**Matching a target effective electron mass within crystals that contain iodine**

Task: among 15 crystals that contain iodine, find one with an effective electron mass of 0.12 mₑ, within 0.02 mₑ. Method: PBE. Program: SIESTA. One candidate per run.

For each candidate, earlier calculations provide the minimum direct gap. These values are listed below.

| candidate | minimum direct gap (eV) |
|---|---|
| KIO4 (F-43m) | 1.71 |
| Cs4TiSnI12 (R-3m) | 0.30 |
| Cs5ICl4 (P4/mmm) | 4.27 |
| Cs2KInI6 (Fm-3m) | 1.15 |
| CuI (zinc blende) | 1.40 |
| CsGeI3 (P4/mbm) | 0.64 |
| K4I2O (I4/mmm) | 1.31 |
| Cs2SnI4Br2 (Imm2) | 0.44 |
| Sr2BIN2 (R-3m) | 2.95 |
| Cs4HfSnI12 (R-3m) | 0.39 |
| Ag6TeSI2 (C2) | 0.66 |
| CsPbI3 (P4/mbm) | 1.59 |
| Rb5ICl4 (P4/mmm) | 4.04 |
| BaSrPI (R3m) | 1.81 |
| KTlI2 (P-3m1) | 3.06 |

For crystals that contain iodine, earlier results link minimum direct gap and effective electron mass. A larger minimum direct gap mostly comes with a larger effective electron mass. The choice below follows this.

First candidate: CuI. Its effective electron mass comes out at 0.17 mₑ. Above the target. Next candidate: Ag6TeSI2, with a smaller minimum direct gap of 0.66 eV. Result: 0.10 mₑ. This is the crystal we were looking for. No further candidate is needed.